Among 13 crystals that contain calcium, which one reaches a density of states near the Fermi level of 0.300 states/eV per atom, within 0.030 states/eV per atom? Calculations with r2SCAN in VASP go through them one at a time.

The table below shows each candidate's mean nearest-neighbour distance, as found in earlier calculations.

| candidate | structure | mean nearest-neighbour distance (Å) |
|---|---|---|
| CaLi5 | P6/mmm | 3.037 |
| CaMg3 | Fm-3m | 3.228 |
| Ca2La | cubic Laves | 3.815 |
| NaCa | P4/mmm | 3.805 |
| SrCaZrNbO6 | F-43m | 2.184 |
| CaPd2P2 | I4/mmm | 2.478 |
| Ca3Hf3Ge2C2 | P-4m2 | 2.451 |
| Ca2HgH6 | I4/mmm | 2.083 |
| CaGa2 | P6_3/mmc | 2.758 |
| CaFePF | P4/nmm | 2.252 |
| CaRuO3 | Cmcm | 2.059 |
| Ca2TiVO6 | P4/mmm | 2.063 |
| Ca6SiGeN2 | Fm-3m | 2.598 |

Among crystals that contain calcium, a larger mean nearest-neighbour distance has mostly gone with a higher density of states near the Fermi level in earlier results. That is used here to pick candidates.

We start with Ca2TiVO6. Its density of states near the Fermi level comes out at 0.178 states/eV per atom.

The result is below the target. Moving to a larger mean nearest-neighbour distance, we try CaFePF (2.252 Å), which gives 0.435 states/eV per atom.

Joining the last two results with a straight line suggests a mean nearest-neighbour distance near 2.153 Å. Among those left, SrCaZrNbO6 is nearest with 2.184 Å. It comes out at 0.213 states/eV per atom.

The search ends without a match. Based on the results so far and the rule guiding the search, the wanted crystal should have a mean nearest-neighbour distance between 2.184 Å and 2.252 Å, but none of the untried candidates falls in that range. The closest result was SrCaZrNbO6's, at 0.213 states/eV per atom. This took three runs in total.